For GaBPN (P3m1), I look for the pressure that brings the band gap to 0.559 eV, with a tolerance of 0.010 eV. Each run is a PBE calculation in Quantum ESPRESSO 7.5. For this question, I am limited to 0, 5, 10 and 15 GPa.

The first run, at 0 GPa, gives 0.442 eV. The first run sat at one end of the available settings and fell short. That leaves me settings on one side only. The next is 5 GPa, and it gives 0.557 eV. With this I have reached 0.559 eV within the tolerance, after two runs in all.